We now use MACE 0.3.16 and MACE-MPA-0 to find out at what biaxial strain in the (001) plane the density of ScInCu2O4 (C2/m) comes to 5.331 g/cm³, allowing a tolerance of 0.006 g/cm³. Only the following settings are available for the runs: -2.25, -1.5, -0.75 and 0 %.

At 0 %, the first run comes out at 5.295 g/cm³. With the value currently too low, we can use the fact that stretching a crystal usually lowers its density. This points us to -0.75 %, which gives 5.333 g/cm³. This is within the tolerance, so the search ends here.